At what share of In replaced by B does the volume per atom of InP (zinc blende) reach 17.766 Å³, within 0.700 Å³? Calculations with rSCAN in VASP 6.6.1 were used to find out. Bear in mind that we can only look at 0, 25, 50, 75 and 100 %, since those are the settings for which runs can be done here.

Starting from 0 %, the first result is 25.649 Å³. The first run sat at one end of the available settings and its value came out too high. That leaves only the settings on one side, so the next run uses 50 %, which gives 17.787 Å³. This is within the tolerance of the target, so the search stops here after two runs.